# Controlling the minimum direct gap of YScGaN3 (P3m1) with the biaxial strain in the (0001) plane

Using GPAW with revPBE+SOC, we search for the biaxial strain in the (0001) plane at which the minimum direct gap of YScGaN3 (P3m1) equals 1.68 eV to within 0.01 eV. All structures had first been relaxed with PBEsol, and the calculations were then done on those structures. Only the following settings can be computed: -3.6, -2.4, -1.2 and 0 %.

Our starting point is 0 %. There the result is 1.82 eV. Too high at the first, end-of-range setting. That leaves settings on one side only. The next, −1.2 %, gives 1.76 eV. A straight line through the last two runs reaches the target at about −2.8 %. The nearest setting available is −2.4 %, which gives 1.69 eV. The result is within the tolerance of the target value, so no further runs are needed. In total the search took three runs.

All runs described above are summarised in the next table, in the order in which they were made.

| strain (%) | minimum direct gap (eV) |
|---|---|
| 0 | 1.82 |
| −1.2 | 1.76 |
| −2.4 | 1.69 |